From 13 gallium-doped crystals, a crystal is to be identified whose substitution energy is 1.8 eV, within 0.1 eV. The substitution energy is obtained one candidate at a time from PBEsol calculations in VASP. The values of distance to the site's neighbours from earlier calculations are collected in the following table.

```
candidate   crystal structure                      defect  mean distance to neighbours (Å)
AlP                  wurtzite  Ga-doped, cell of 36 atoms                           2.3634
Si7Ge                    Pmm2  Ga-doped, cell of 32 atoms                           2.3811
Al2InN3                  P3m1  Ga-doped, cell of 36 atoms                           1.9833
NbAl2Ni                 I-4m2  Ga-doped, cell of 36 atoms                           2.7332
HgCdTe2                  P3m1  Ga-doped, cell of 36 atoms                           2.6976
YAgGe                   P-62m  Ga-doped, cell of 27 atoms                           2.8727
ZrTi2Pb3O9               P4mm  Ga-doped, cell of 30 atoms                           2.0998
Si3SnC4                 P-43m  Ga-doped, cell of 32 atoms                           2.0012
Cr2AlC               P6_3/mmc  Ga-doped, cell of 32 atoms                           2.7211
Mg                        fcc  Ga-doped, cell of 27 atoms                           3.1132
Mg3Al2O6                  R3m  Ga-doped, cell of 44 atoms                           1.9075
CdGeO3                   R-3c  Ga-doped, cell of 40 atoms                           1.9873
Ba2ZnGe2O7            P-42_1m  Ga-doped, cell of 24 atoms                           1.8483
```

The choice is guided by earlier results for gallium-doped crystals: where the distance to the site's neighbours is larger, the substitution energy mostly takes a smaller value. The first candidate is Ga-doped Si3SnC4, whose substitution energy comes out as -0.1 eV. The result lies below the target. The next choice is therefore Ga-doped Ba2ZnGe2O7, whose distance to the site's neighbours of 1.8483 Å is smaller. Its result is 2.1 eV. The last two results, joined by a straight line, point to a distance to the site's neighbours of about 1.8692 Å. The nearest candidate left is Ga-doped Mg3Al2O6 (1.9075 Å), which gives 3.1 eV. Against the rule of thumb, the result for Ga-doped Mg3Al2O6 lies further from the target. Evidently the distance to the site's neighbours does not account for everything, and the search goes on. As the value exceeds the target, the next candidate should have a larger distance to the site's neighbours. This is Ga-doped CdGeO3, at 1.9873 Å, which gives 1.0 eV. A straight line through the last two results puts the target at a distance to the site's neighbours of about 1.9569 Å. Of the crystals left, Ga-doped Al2InN3 comes nearest, with 1.9833 Å. It gives 1.7 eV. This crystal is therefore the one sought, and the search ends.